Searching crystals of space group C2/m for a chosen density of states near the Fermi level

In this example we search 11 crystals of space group C2/m for one with a density of states near the Fermi level of 0.43 states/eV per atom, within 0.03 states/eV per atom. Each candidate's density of states near the Fermi level is calculated in turn with rev-vdW-DF2 in VASP. A separate method, PBEsol, was used to relax the crystal structures before these calculations were run.

For every candidate we already know the mean atomic mass, as shown in the following table.

```
candidate,mean atomic mass (u)
Fe2CoNi3Pd2,69.9
Ti2W3,129.5
CrWSi4,58.0
TaAl6W,65.8
CoCu,61.2
Ti4CN3,30.7
Cu3AuSn4,107.8
WMoB8,36.6
Al4Ni3,40.6
TiAl6W,49.2
Al6WMo,55.2
```

For crystals of space group C2/m, earlier results suggest that the density of states near the Fermi level is mostly higher where the mean atomic mass is higher. This is our guide in choosing the next candidate.

First, TiAl6W: the calculation gives 0.23 states/eV per atom. The result is below the target, so the next candidate should have a higher mean atomic mass. We choose Fe2CoNi3Pd2, with 69.9 u, and get 0.76 states/eV per atom. Fitting a straight line to the last two results, we expect the target near a mean atomic mass of 57.0 u. We try CrWSi4, the nearest remaining candidate at 58.0 u, and get 0.12 states/eV per atom. If we draw a straight line through the last two results, the target falls at a mean atomic mass of roughly 63.8 u. The closest remaining candidate is TaAl6W (65.8 u), which gives 0.41 states/eV per atom. This is within the tolerance, so this crystal is the one we were looking for.